Here it is shown how the biaxial strain in the (0001) plane can be found at which the volume per atom of NiCu3 (R-3m) equals 10.84 Å³ to within 0.03 Å³. Each run is a calculation with LDA in SIESTA. Runs are restricted to a fixed set of settings, namely -2, -1, 0, +1 and +2 %.

First, the calculation is run at +1 %, giving 10.71 Å³.
The result obtained so far is too low. This can be corrected by using the fact that stretching a crystal usually gives it more volume. On that basis +2 % is chosen, giving 10.84 Å³.
The target is therefore met within the tolerance, and the search ends here after two runs.